Using PBEsol in VASP, I search for the biaxial strain in the (001) plane at which the mean nearest-neighbour distance of Co3NiSi8 (C2/m) equals 2.285 Å, within 0.001 Å. I can only run the calculation at the following settings: -1, -0.5, 0, +0.5 and +1 %.

At 0 % the calculation gives 2.294 Å. My result is too high at this point. Since stretching a crystal usually moves its atoms apart, the next setting should be -1 %. It gives 2.285 Å. This result lies within the tolerance of the target value, so no further run is needed.